# Selecting among crystals that contain arsenic by effective electron mass

The task is to find which of 15 crystals that contain arsenic has an effective electron mass of 0.22 mₑ, within 0.02 mₑ. The effective electron mass is computed with PBEsol in VASP, one candidate at a time.

The table below lists the band gap of each candidate, taken from earlier calculations.

| candidate | structure | band gap (eV) |
|---|---|---|
| SrMg2AsP | P3m1 | 1.3 |
| MgGeAs2 | I-42d | 0.7 |
| YAs3O8 | Cm | 1.3 |
| Al3InSbAs3 | Ima2 | 0.6 |
| Ag5AsS4 | Cmc2_1 | 0.7 |
| AlIn4AsP4 | Imm2 | 0.7 |
| Al2InAs3 | Imm2 | 1.0 |
| Sc2GaAsN4 | Pm | 1.2 |
| LiAsO3 | R-3 | 3.6 |
| K2AuAs | Cmcm | 0.9 |
| Na4Mg3ZnAs4 | I-42m | 0.8 |
| B3AsP2 | Cm | 0.9 |
| Zn6As2PBr3 | P1 | 0.3 |
| NaAsNF | R3m | 1.5 |
| AlGa4As4P | Cm | 1.0 |

Among crystals that contain arsenic, a larger band gap has mostly gone with a larger effective electron mass in earlier results, and this guides which candidate to try next.

Run 1: Sc2GaAsN4, giving 0.47 mₑ. Since the value is too high, the next choice is Ag5AsS4, whose band gap of 0.7 eV is smaller. It yields 0.22 mₑ. That result is within the tolerance, so this crystal is the one sought.